**Strain along [1-100] under uniaxial stress as a control of the density in ZnSnO3 (R3c)**

This section locates, by HSE06 calculations in VASP, the strain along [1-100] under uniaxial stress for which the density of ZnSnO3 (R3c) equals 6.752 g/cm³ within 0.004 g/cm³. Calculations are available only at 0, +1.2, +2.4 and +3.6 %.

A first run at +1.2 % returns 6.808 g/cm³.

The value so far is too high. Since stretching a crystal usually lowers its density, the next run used +3.6 %, which gave 6.751 g/cm³.

The target of 6.752 g/cm³ is thus met within the tolerance, and the search stops here.

Interpolation between the runs places the exact value of 6.752 g/cm³ at about +3.56 %.